At which share of Mg replaced by Sb does the lattice parameter c of Mg2PN3 (Cmc2_1) come to 4.788 Å, within 0.010 Å? We answer this with calculations using r2SCAN in the unnamed code. We restrict the calculations to the settings 0, 6.25, 12.5 and 25 %, since the setup admits no others.

We begin with a run at 12.5 %. It gives 4.844 Å.

The result exceeds the target. We test 6.25 % to learn which way the value moves and get 4.782 Å. This is close enough to the target of 4.788 Å, and the protocol ends after two runs.